### The band gap of crystals that contain aluminium and the choice of one crystal to match a target

The target was a band gap of 0.91 eV, with a tolerance of 0.20 eV, and the candidates were 10 crystals that contain aluminium. Each run used PBE in SIESTA and covered a single candidate.

Before the search, we gathered the mean nearest-neighbour distance of each candidate from earlier calculations:

```
candidate,structure,mean nearest-neighbour distance (Å)
Ta2AlCu,Pmmm,2.78
ZnAl2O4,spinel,1.94
Al2Ga2As3P,R3m,2.46
Ta3Al3N8,P-6,1.89
La2YAlO6,P3m1,2.24
AlCu,R-3m,2.62
La2ScAlO6,R-3,2.05
Al2GaTlSb4,P-4m2,2.74
AlIn7As8,Pmm2,2.64
LaAlO3,P3m1,2.07
```

Earlier data on crystals that contain aluminium showed a larger mean nearest-neighbour distance mostly paired with a smaller band gap. The next candidate was chosen with this in mind.

We began with AlCu and obtained 0.00 eV.

Since the value was below the target, the search moved to a smaller mean nearest-neighbour distance with Al2Ga2As3P, at 2.46 Å, which gave 0.96 eV.

This crystal fell within the tolerance, so the search was complete after two runs.